At what share of K replaced by Na is the lattice parameter a of KH (rock salt) equal to 5.17 Å, within 0.04 Å? PBEsol calculations in SIESTA give the answer. The search is limited to 0, 25, 50, 75 and 100 %, as runs at other settings are not possible.

A run at 25 % yields 5.45 Å. That is too high, and one run does not show which way to go. A second run at 50 % gives 5.27 Å.

By a straight line through the last two points, the target lies at about 64 %. 75 % is the nearest setting and gives 5.06 Å. No available setting reaches 5.17 Å within the tolerance. The results for 50 % and 75 %, which are neighbours, enclose it. Of these, 50 % is closer, giving 5.27 Å. Drawing a straight line between them, the target is met near 62 %.

For reference, the runs above are listed here in the order they were done.

| share replaced (%) | a (Å) |
|---|---|
| 25 | 5.45 |
| 50 | 5.27 |
| 75 | 5.06 |